Calculations with PBE in Quantum ESPRESSO were run for Fe (bcc) to find the biaxial strain in the (001) plane giving a density of states near the Fermi level of 1.036 states/eV per atom, within 0.004 states/eV per atom. Only the settings 0, +1, +2 and +3 % were accessible to the calculations.

At 0 %, the first calculation gave 0.956 states/eV per atom.

The first result, obtained at the end of the available range, was too low. Only one direction was left to search, and +1 % was tried next. It gave 0.972 states/eV per atom.

Going further in the same direction, we ran the calculation at +2 % and obtained 1.003 states/eV per atom.

A linear estimate from the last two runs put the target at about +3.1 %, so we ran at +3 %, the closest setting available. It gave 1.038 states/eV per atom.

This was within the tolerance, and the search ended there.